### Screening crystals that contain zirconium for minimum direct gap

Which of 10 crystals that contain zirconium has a minimum direct gap of 4.90 eV, within 0.03 eV? Candidates are calculated one after another with HSE06 in VASP. Structural relaxation preceded these calculations and was done with PBE+D3(BJ). Below, the candidates appear with their mean atomic mass, which is known in advance.

```
candidate	mean atomic mass (u)
ZrHf2Se5S (P3m1)	97.2
ZrHfSn3Se5S5 (P3m1)	78.7
ZrSnSeS3 (P3m1)	64.2
ZrHfSe3S (P3m1)	89.8
ZrPtSe2S2 (P3m1)	84.7
ZrHf3Se2S6 (Pm)	81.4
ZrSn2Se2S4 (P3m1)	68.3
Zr2HfTiS8 (Amm2)	55.4
ZrCl4 (P2/c)	46.6
ZrTiI2N2 (Pmm2)	70.2
```

For crystals that contain zirconium, earlier results show that the minimum direct gap is mostly smaller where the mean atomic mass is higher. This rule guides which candidate comes next.

1. A first calculation, for ZrSn2Se2S4, yields 1.88 eV.
2. The value is below the target. A candidate with a lower mean atomic mass, ZrCl4 at 46.6 u, gives 4.88 eV.

That value meets the target of 4.90 eV, so this crystal is the one looked for.